At which share of I replaced by Br does the Young's modulus of NaI (rock salt) equal 24.0 GPa, within 0.4 GPa? PET-OMAD-S calculations in UPET are used to answer this. Runs are available at 0, 25, 50, 75 and 100 % and at no intermediate or further settings.

The first run, at 0 %, gives 22.0 GPa. The first run used a setting at one end of the available range, and the result was too low. Only settings on one side are therefore left, and 50 % was run next. It gave 25.7 GPa. The straight line through the two most recent results crosses the target at about 27 %. At 25 %, the nearest setting available, the result is 23.9 GPa. This meets the target within the tolerance. The search stops here, with three runs made in total.